Finding the biaxial strain in the (110) plane that gives Au (fcc) a chosen density

The aim was to find the biaxial strain in the (110) plane that brings the density of Au (fcc) to 18.722 g/cm³, within 0.030 g/cm³. I calculated it with PBEsol in VASP. My runs can be set up at -1.5, 0, +1.5 and +3 % and nowhere else.

A first calculation at 0 % gives 19.254 g/cm³. The current value is too high. From physics, stretching a crystal usually lowers its density. The next setting is therefore +3 %, and there the value is 18.724 g/cm³. The result meets the target of 18.722 g/cm³ within the tolerance, so the search ends after two runs.